We look for the biaxial strain in the (001) plane that brings the volume per atom of Ti4NbN5 (I4/m) to 10.365 Å³, with a tolerance of 0.040 Å³. The calculations use PET-OMat-S as implemented in UPET. Runs can be carried out at -3, -1.5, 0, +1.5 and +3 % but not in between or beyond these settings.

A first calculation at 0 % yields 9.918 Å³. So far the value is too low. Since stretching a crystal usually gives it more volume, the next run moves to the side that this points to, with +1.5 %, and gives 10.141 Å³.

From a linear estimate based on the last two runs, the target lies at about +3.0 %. Running at +3 %, the nearest available setting, yields 10.370 Å³. Since this lies within the tolerance, no further runs are needed.